FeNi (P4/mmm): finding the strain along [001] under uniaxial stress that gives a chosen density

We seek the strain along [001] under uniaxial stress at which the density of FeNi (P4/mmm) comes to 8.883 g/cm³, within 0.008 g/cm³. Each run is a calculation with PBEsol in SIESTA. Runs are possible at -2.4, -1.2, 0, +1.2 and +2.4 % and at no other setting.

Starting at +1.2 %, we obtain 8.762 g/cm³. The current value is too low. Since stretching a crystal usually lowers its density, the setting should move accordingly. The next run uses 0 %. Its value is 8.809 g/cm³.

The last two runs define a straight line. It meets the target at roughly -1.9 %, so the next run is at -2.4 %. The value is 8.880 g/cm³. The tolerance is satisfied. The search therefore ends.